**Mean nearest-neighbour distance of Sc3InN4 (Pmm2) as a function of biaxial strain in the (001) plane, and where it meets the target**

The task was to find, by calculation with PBE in the unnamed code, the biaxial strain in the (001) plane at which Sc3InN4 (Pmm2) has a mean nearest-neighbour distance of 2.145 Å within 0.001 Å. I should say that runs are possible at 0, +1, +2 and +3 % and at nothing in between.

The first setting tried was 0 %, and it gave 2.148 Å. Next comes +1 %, with a result of 2.145 Å. The reason for this choice is that the first run, at an end of the available settings, gave a value that was too high, which leaves only one side open. That meets the target within the tolerance, so there was no need to go further. In all, the search used two runs.